Using PET-OMat-S in UPET 0.3.1, we look for the biaxial strain in the (001) plane that brings the volume per atom of Si5Ge2C3 (Imm2) to 14.625 Å³, within 0.020 Å³. We're limited here, because the only settings available for a run are 0, +1, +2 and +3 %.

Beginning at 0 %, the result is 14.126 Å³. What we have so far is too low. Physics helps here: stretching a crystal usually gives it more volume. Following that, the next setting is +1 %, and it gives 14.285 Å³. Drawing a straight line through the last two points puts the target near +3.1 %, so we go to +3 %, the closest available setting, and get 14.612 Å³. That result is within the tolerance, and the search ends.